Searching crystals of three elements for the desired band gap

This section follows a search through 12 crystals of three elements for a band gap of 0.7 eV, with a tolerance of 0.1 eV, where each candidate was calculated in turn with PBEsol in GPAW. Each structure entered these calculations after a prior relaxation with r2SCAN+rVV10. For every candidate, the table below gives the mean atomic mass, which was known beforehand.

| candidate | structure | mean atomic mass (u) |
|---|---|---|
| Ge2Bi2Te5 | P-3m1 | 133.5 |
| ReMo3S8 | Pmm2 | 60.9 |
| Ge3PbTe4 | Pm | 116.9 |
| GeSnSe2 | P2_1/c | 87.3 |
| SnPS3 | R-3 | 49.2 |
| ReMo3Se8 | Pmm2 | 92.2 |
| Ge2SeS | P1 | 64.1 |
| Ge2SeS | Pmn2_1 | 64.1 |
| SnPbTe2 | Amm2 | 145.3 |
| Ge2SeS | P2_1/c | 64.1 |
| AlB2N3 | C2/m | 15.1 |
| W3Te4Se2 | P3m1 | 135.5 |

The choice of candidates was guided by a trend seen earlier for crystals of three elements: where the mean atomic mass is higher, the band gap is mostly smaller.

The first candidate is ReMo3Se8, whose band gap comes out as 0.0 eV. To raise the value, the search moves to a lower mean atomic mass and takes Ge2SeS (P1) (64.1 u), which gives 0.9 eV. Being too high, the result leads to GeSnSe2, a candidate with a higher mean atomic mass of 87.3 u. Its calculation gives 0.7 eV. The value is close enough to 0.7 eV to identify this crystal as the one sought, after three runs.